A net spin moment per atom of 0.18 μB, within 0.03 μB, is looked for among 10 crystals that contain zirconium. Candidates are calculated singly with PW91 in FLEUR. The calculations were done on structures that had previously been relaxed with PBEsol.

Values of density of states near the Fermi level, known for each candidate from previous calculations, are summarised in the following table.

```json
[
  {"candidate": "ScZrVMn", "structure": "Pmmm", "DOS within 0.2 eV of the Fermi level (states/eV per atom)": 1.328},
  {"candidate": "ZrTi2VN4", "structure": "P2/m", "DOS within 0.2 eV of the Fermi level (states/eV per atom)": 0.423},
  {"candidate": "ZrRuN2", "structure": "P4/mmm", "DOS within 0.2 eV of the Fermi level (states/eV per atom)": 0.715},
  {"candidate": "Zr2FeBiTe2", "structure": "P-4m2", "DOS within 0.2 eV of the Fermi level (states/eV per atom)": 0.773},
  {"candidate": "ZrCr2N3", "structure": "I4/mmm", "DOS within 0.2 eV of the Fermi level (states/eV per atom)": 0.363},
  {"candidate": "Ba2ZrMoO6", "structure": "Fm-3m", "DOS within 0.2 eV of the Fermi level (states/eV per atom)": 0.392},
  {"candidate": "Sr2ZrOsO6", "structure": "P4/mmm", "DOS within 0.2 eV of the Fermi level (states/eV per atom)": 0.331},
  {"candidate": "ZrFe2", "structure": "cubic Laves", "DOS within 0.2 eV of the Fermi level (states/eV per atom)": 0.886},
  {"candidate": "ZrMn2", "structure": "cubic Laves", "DOS within 0.2 eV of the Fermi level (states/eV per atom)": 1.070},
  {"candidate": "ZrCrN2", "structure": "P4/mmm", "DOS within 0.2 eV of the Fermi level (states/eV per atom)": 0.347}
]
```

Among crystals that contain zirconium, a higher density of states near the Fermi level has mostly been found together with a larger net spin moment per atom in earlier results. The choice of the next candidate was guided by this.

A first calculation for Ba2ZrMoO6 yields 0.08 μB. With the result below the target, ZrTi2VN4 is calculated next, as its density of states near the Fermi level of 0.423 states/eV per atom is higher. This yields 0.10 μB. Too low a value is found, so the search moves to a higher density of states near the Fermi level. For ZrRuN2, with 0.715 states/eV per atom, 0.11 μB is obtained. Since the value is too low, a higher density of states near the Fermi level is looked for. Zr2FeBiTe2 (0.773 states/eV per atom) is chosen and gives 0.33 μB. Search outcome: no match. According to the guiding rule and the values computed so far, the wanted crystal should have a density of states near the Fermi level in the range 0.715 states/eV per atom to 0.773 states/eV per atom. No candidate left untested falls within this range. The closest value, 0.11 μB, was given by ZrRuN2.